Question: which of 10 crystals of 5 elements has a band gap of 2.17 eV, within 0.09 eV? The band gap is calculated for one candidate at a time with PBE in GPAW.

The table below lists the formation energy of each candidate, taken from earlier calculations.

| candidate | formation energy (eV/atom) |
|---|---|
| Al3In3Co2CuAu (Pm) | -0.15 |
| BaSrHfTiO6 (Pmmm) | -3.18 |
| NaScAg2AsP (P321) | -0.54 |
| MgMn6AlGa2As3 (P-6m2) | -0.17 |
| LuYIr6BC3 (P-6m2) | -0.08 |
| HfSiGeSnO8 (Pmmm) | -2.12 |
| Y3ZnTlAsP3 (R3m) | -0.82 |
| KNaLa2Ti4O12 (Imm2) | -3.02 |
| SrTiSnPbSe6 (F-43m) | -0.60 |
| Ba3SrTa2In2O12 (I4mm) | -2.58 |

Earlier results for crystals of 5 elements show that those with a higher formation energy mostly have a smaller band gap. This guides the choice of candidates.

Al3In3Co2CuAu was calculated first and gives 0.00 eV. That is too low, so a crystal with a lower formation energy is next: BaSrHfTiO6, with a formation energy of -3.18 eV/atom. It gives 2.34 eV. A straight line through the last two results puts the target at a formation energy of about -2.96 eV/atom. Of the remaining candidates, KNaLa2Ti4O12 comes nearest (-3.02 eV/atom), and it gives 2.13 eV. Since this crystal fits, the search stops after three runs.